At what share of Cu replaced by Al does the volume per atom of Cu (fcc) reach 11.950 Å³, to within 0.200 Å³? We answer this with calculations using PBEsol in VASP 6.6.1. Calculations are possible at 0, 25, 50 and 75 %, but not at any setting in between.

The first run, at 50 %, gives 13.036 Å³.

Since the value is too high and one run cannot indicate the direction, we try 25 % next. This gives 12.022 Å³. That is within the tolerance, so the search finishes after two runs.